For Ni6Pd (Immm), the biaxial strain in the (010) plane is sought at which the density comes to 9.750 g/cm³ (within 0.008 g/cm³). The runs use PBEsol in VASP 6.6.1. The accessible settings are limited to -0.8, 0, +0.8 and +1.6 %.

Starting at 0 %, the result is 9.848 g/cm³. So far the value is too high, and stretching a crystal usually lowers its density. Hence the next run uses +1.6 %. Result: 9.752 g/cm³. This lies within the tolerance of the target, so no further run is needed. Total: two runs.